Which of 11 chlorine-doped crystals has a change in volume per atom of 1.567 %, to within 0.100 %? The change in volume per atom is calculated with PBEsol in the unnamed plane-wave code, one candidate at a time.

The following table lists the distance to the site's neighbours of the candidates, as found in earlier calculations.

```
candidate   crystal structure                      defect  mean distance to neighbours (Å)
MgCu2SiS4              Pmn2_1  Cl-doped, cell of 32 atoms                           2.4921
Ag4TeSe5                 I4/m  Cl-doped, cell of 30 atoms                           2.8152
MgHgTe2                 I-42d  Cl-doped, cell of 40 atoms                           3.0602
CsBe2BO3F2                R32  Cl-doped, cell of 36 atoms                           1.7919
CdCu2SiS4              Pmn2_1  Cl-doped, cell of 32 atoms                           2.8516
La2Si2O7               P2_1/m  Cl-doped, cell of 44 atoms                           2.0897
HfGeO4                 I4_1/a  Cl-doped, cell of 24 atoms                           2.3438
CdAs2                  I4_122  Cl-doped, cell of 24 atoms                           3.0001
NbVO5                      Cc  Cl-doped, cell of 28 atoms                           2.3756
ZrTa4C5                  R-3m  Cl-doped, cell of 40 atoms                           2.4868
RuO3                   P6_322  Cl-doped, cell of 24 atoms                           2.2977
```

Previous results for chlorine-doped crystals suggest that a larger distance to the site's neighbours generally accompanies a smaller change in volume per atom. The choice of candidate is guided by this.

The search opens with Cl-doped CdAs2, which gives -1.774 %. To bring the value up, we move to Cl-doped NbVO5, whose distance to the site's neighbours of 2.3756 Å is smaller. Its result is 3.988 %. From a linear estimate, a distance to the site's neighbours of about 2.6380 Å should hit the target. Of the remaining crystals, Cl-doped MgCu2SiS4 is closest at 2.4921 Å, and its result is 1.599 %. This is the crystal we were looking for, so the search ends here.